# What pressure gives TlBi (CsCl type) the density we want?

The question here is which pressure brings the density of TlBi (CsCl type) to 12.008 g/cm³, within 0.020 g/cm³. We answer it with revPBE+D3(BJ) calculations in VASP. Results can be obtained for 0, 0.5, 1 and 1.5 GPa and nothing in between.

The first run, at 0 GPa, gives 11.639 g/cm³. Physics gives a clear hint here, since pressure raises the density. As the value so far is too low, the next step is 0.5 GPa, which yields 11.768 g/cm³. Drawing a straight line through the last two results puts the target near 1.43 GPa. We take 1.5 GPa, the closest setting on offer, and get 12.012 g/cm³. That is close enough, and the search ends.